## Looking through films that contain tin for the target ionisation energy

This search covers 16 films that contain tin. The aim is an ionisation energy of 4.896 eV, within 0.100 eV, calculated with HSE06@PBE in GPAW, one crystal after another. We take structures that were relaxed beforehand with PBEsol, not with the method of these calculations.

Earlier calculations give the band gap for each candidate, listed in the table below.

| candidate | crystal structure | film | band gap (eV) |
|---|---|---|---|
| Zn2GeSn2O8(100) | C2/m | 10.4 Å | 3.6 |
| GeSnTeS(11-20) | R3m | 8.3 Å | 1.1 |
| Cs2SnBr6(111) | Fm-3m | 6.2 Å | 2.9 |
| Cd2SnO4(010) | Pbam | 10.0 Å | 2.0 |
| Na2CdSnTe4(100) | I-42m | 8.2 Å | 1.7 |
| MgZn2SnO4(010) | – | 11 Å, Sn at the surface | 2.9 |
| Sn3Se3S2O(110) | – | 8 Å, O at the surface | 1.4 |
| BaSn2PbS4(010) | – | 12 Å, Pb at the surface | 2.4 |
| Ag3SnP7(010) | P2_1/m | 16.5 Å | 0.6 |
| Hf3Sn3Se2S10(110) | – | 8 Å, Se at the surface | 1.6 |
| Li2SnO3(100) | Cmc2_1 | 5.0 Å | 4.1 |
| SnPb3Te2Se2(100) | C2/m | 21.6 Å | 0.5 |
| SnS2(001) | Fd-3m | 5.2 Å | 2.3 |
| SnS(010) | Pnma | 8.0 Å | 1.7 |
| ZnSnSbAs(110) | – | 9 Å, As at the surface | 0.7 |
| Hf3Sn3S10O2(110) | – | 8 Å, O at the surface | 1.7 |

For films that contain tin, earlier results link a larger band gap to a higher ionisation energy in most cases. That guides which candidate comes next.

1. Starting candidate Na2CdSnTe4(100). Result: 5.974 eV.
2. We need a lower value and turn to ZnSnSbAs(110), with a smaller band gap of 0.7 eV. It returns 4.986 eV.

The result meets the target of 4.896 eV, so this crystal is the answer.